At which biaxial strain in the (0001) plane does the mean nearest-neighbour distance of WMo3TeS7 (P3m1) come to 2.435 Å? The answer is found by calculations with MACE-MPA-0+D3(BJ) in MACE 0.3.16. A deviation of up to 0.001 Å is accepted. Calculations are restricted to the settings -2, -1, 0, +1 and +2 %.

The first run is at 0 %. It gives 2.437 Å.

The value so far is too high. Since stretching a crystal usually moves its atoms apart, the next setting is taken from the side this points to. That setting is −1 %. It gives 2.431 Å.

The results for the neighbouring settings −1 % and 0 % enclose the target of 2.435 Å. Both lie outside the tolerance. The workflow reports 0 % as the closest, with 2.437 Å. A straight line through the two results crosses the target at about −0.3 %.